# Search among crystals that contain bismuth for a given band gap

Sought among 10 crystals that contain bismuth: a band gap of 2.0 eV, within 0.1 eV. Candidates are calculated one at a time with HSEsol in VASP. Structures were relaxed beforehand with r2SCAN.

Already known mean atomic mass per candidate:

| candidate | mean atomic mass (u) |
|---|---|
| Cd3Bi2 (Pn-3m) | 151.04 |
| CaCdBiF (P4/nmm) | 95.12 |
| AlBiAsP (P3m1) | 85.46 |
| KHf2BiO6 (I-42m) | 70.11 |
| AlGaBi2 (I-42d) | 128.67 |
| CaMgBiF (P4/nmm) | 73.09 |
| Ba2ScBiO6 (P4/mmm) | 62.46 |
| Bi7Sb (R3m) | 198.08 |
| TaPb2BiO6 (Pmm2) | 90.03 |
| AlGaInBiSb4 (Aem2) | 113.44 |

In earlier results for crystals that contain bismuth, mean atomic masses and band gaps mostly move in opposite directions: a higher mean atomic mass usually means a smaller band gap. This guides the choice.

Starting with CaCdBiF: band gap 0.6 eV. Below the target, so a lower mean atomic mass is tried next. Ba2ScBiO6, at 62.46 u, gives 2.0 eV. Close enough to 2.0 eV, so this is the crystal sought.